### Looking for a crystal with a chosen band gap among crystals of space group Cm

My aim was to find a crystal among 13 crystals of space group Cm with a band gap of 2.46 eV, allowing a deviation of 0.10 eV. Each candidate was calculated separately with PW91 in FLEUR MaX-R8.1. Before these calculations, I had relaxed the crystal structures with PBEsol. The candidates and their known mean atomic mass are given in the following table.

| candidate | mean atomic mass (u) |
|---|---|
| SiSnC2 | 43 |
| Al6Co2RhRu3 | 57 |
| TaVH | 78 |
| AlGaO3 | 29 |
| Ga3AlN4 | 37 |
| ScGaIn2N4 | 50 |
| AlGaIn2N4 | 48 |
| InAg3Au | 127 |
| AlGa3As2P2 | 56 |
| InAuPd3 | 126 |
| FePt3B4 | 86 |
| In3SbAsP | 95 |
| MgZn3O4 | 36 |

Earlier results for crystals of space group Cm show that those with a higher mean atomic mass mostly have a smaller band gap. I used this to guide my choice.

The first candidate I calculated was AlGa3As2P2, and its band gap came out as 1.25 eV. To bring the result up, I went to AlGaO3, which has a lower mean atomic mass (29 u). Its result was 3.22 eV. I drew a straight line through my last two results, which reaches the target at a mean atomic mass of roughly 39 u. I therefore chose Ga3AlN4, whose mean atomic mass is 37 u, and got 2.45 eV. This crystal is the one I was looking for, so the search ended there.